**Search among crystals that contain sulfur for a target band gap**

Which of 14 crystals that contain sulfur has a band gap of 1.044 eV, within 0.100 eV? We calculate the band gap for one candidate at a time, with rVV10 in Quantum ESPRESSO 7.5. Structures come from an earlier relaxation with r2SCAN. The candidates and their known mean atomic masses are listed below.

| candidate | structure | mean atomic mass (u) |
|---|---|---|
| CdAg2HgAs2S6 | P1 | 73 |
| Pb8Te6SeS | P-1 | 158 |
| Na3Y3Se2S4 | P-1 | 52 |
| ZnAg2HgAs2S6 | P1 | 69 |
| Na2SrGeS4 | I-42m | 42 |
| Zn4SeS3 | Pm | 55 |
| AgGaS2 | I-42d | 60 |
| AgSbS2 | R3m | 73 |
| NaYSeS | Cm | 56 |
| Na3Y3Se5S | Cm | 64 |
| NaGaS2 | I-42d | 39 |
| Cd3HgTeSeS2 | Amm2 | 101 |
| LiGaS2 | I-42d | 35 |
| AuSbS2 | R3m | 96 |

Earlier results for crystals that contain sulfur show that those with a higher mean atomic mass mostly have a smaller band gap. This guides the choice. Run 1, Na2SrGeS4: 2.459 eV. The result is above the target, so the next candidate has a higher mean atomic mass. AuSbS2, at 96 u, gives 0.000 eV. This is too low, so next is a crystal with a lower mean atomic mass: AgGaS2, with 60 u. It gives 0.977 eV. This crystal fits the target within tolerance, so the search stops here.